Among 16 point defects in crystals that contain sodium, I want the one whose gap between filled and empty levels comes to 1.84 eV within 0.10 eV. The gap between filled and empty levels is calculated with r2SCAN in VASP, candidate by candidate.

Table of change in volume per atom for the candidates, taken from earlier calculations:

```
candidate   crystal structure                      defect  change in volume (%)
NaHF2                    R-3m  Pb-doped, cell of 32 atoms                   9.1
Na4AgCl5                 Immm  Se-doped, cell of 30 atoms                   0.4
NaAuTe               P6_3/mmc  Zn-doped, cell of 24 atoms                  -1.7
Cs2NaLaCl6              Fm-3m  Br-doped, cell of 30 atoms                   1.0
KNaAl2Ge2                P4mm                    12.5% Si                  -0.5
Na3In2CoO6               C2/m                     16.7% N                   1.4
Na3Sb                P6_3/mmc  Sn-doped, cell of 24 atoms                   0.9
Rb2NaFeF6               Fm-3m  Ba-doped, cell of 40 atoms                   0.0
NaSnSb                 P6_3mc  Se-doped, cell of 24 atoms                  -1.0
NaH                 rock salt  Al-doped, cell of 32 atoms                   4.1
NaNO2                    Imm2   C-doped, cell of 32 atoms                   1.8
NaLuS2                   R-3m  Cd-doped, cell of 28 atoms                  -0.2
Na3BiO4                  P2/c  Zr-doped, cell of 32 atoms                   0.0
NaCaBO3                  C2/c                    5.56% Cl                  11.9
NaMgBO3                  C2/c                      25% Ge                   8.7
NaFeO2               P4_12_12  Mn-doped, cell of 32 atoms                  -0.6
```

In earlier results for point defects in crystals that contain sodium, changes in volume per atom and gaps between filled and empty levels mostly rise together, a larger change in volume per atom with a larger gap between filled and empty levels. That guides which candidate I try. I start with Cd-doped NaLuS2: 0.00 eV. The result is too low. Next is Al-doped NaH, with a change in volume per atom of 4.1 %, which is larger. It gives 1.86 eV. This is the crystal I was looking for, and the search ends after two runs.